Using the unnamed code with r2SCAN+SOC, the mean nearest-neighbour distance was computed candidate by candidate to find which of 14 crystals that contain selenium comes to 2.201 Å within 0.020 Å.

Below, the candidates are listed together with their mean atomic mass, which is known beforehand.

| candidate | mean atomic mass (u) |
|---|---|
| Cu2ZnSnSe4 (I-42m) | 78 |
| MgCuAgSiSe4 (I-4) | 67 |
| Hf5Se4 (I4/m) | 134 |
| HgPb2Te2Se (P-3m1) | 158 |
| GaCu2BSe4 (I-4) | 65 |
| BeCu2SiSeS3 (Cm) | 42 |
| ZnAu2SiSe2S2 (C2) | 89 |
| In3AgAs2Se2 (P-4m2) | 95 |
| AgBSe2 (I-42d) | 69 |
| Zn3HgTe2SeS (Cm) | 95 |
| PtTeSe (P3m1) | 134 |
| Hg2TeSe (R3m) | 152 |
| ScCuSe2 (I-42d) | 67 |
| PdTeSe (P3m1) | 104 |

Since, for crystals that contain selenium, a higher mean atomic mass has mostly been found together with a larger mean nearest-neighbour distance, this trend served as a guide for the choice. The first candidate is Zn3HgTe2SeS, with a calculated mean nearest-neighbour distance of 2.487 Å. Too high. A crystal with a lower mean atomic mass is chosen, GaCu2BSe4 (65 u), and gives 2.211 Å. Hence this crystal is the one being looked for, and no further candidates need to be examined.